# Worked example: choosing among crystals that contain cadmium by band gap

Using WC calculations in FLEUR, one crystal at a time, we look among 14 crystals that contain cadmium for a band gap of 0.97 eV, within 0.05 eV. The calculations were done on structures relaxed beforehand with a separate method, PBEsol.

Before any calculation, the mean atomic mass of all candidates is known. It is listed below.

| candidate | structure | mean atomic mass (u) |
|---|---|---|
| CdCu2SiTe4 | I-42m | 97 |
| InCdAsTe | R3m | 107 |
| CdHgS2 | P-4m2 | 94 |
| ZnCdSn2O6 | R3 | 51 |
| CdPbSeS | R3m | 108 |
| HgCdTe2 | P-4m2 | 142 |
| TlCd | P4/mmm | 158 |
| CdS | P3m1 | 72 |
| MgCdSeS | R3m | 62 |
| KCdAs | P4/nmm | 75 |
| CdHg2Te3 | Imm2 | 149 |
| AlInCdO4 | R3m | 45 |
| Cd3TeSe2 | Cmc2_1 | 104 |
| CdAg | CsCl type | 110 |

Earlier results for crystals that contain cadmium show that mean atomic mass and band gap mostly move in opposite directions, so that a higher mean atomic mass tends to go with a smaller value of band gap. We use this to guide the choice among the candidates.

1. The search opens with KCdAs, whose band gap is 0.17 eV.
2. The value lies below the target, so the next candidate should have a lower mean atomic mass. We take AlInCdO4, with 45 u, and obtain 1.00 eV.

With this result the search ends, since the crystal matches the target of 0.97 eV.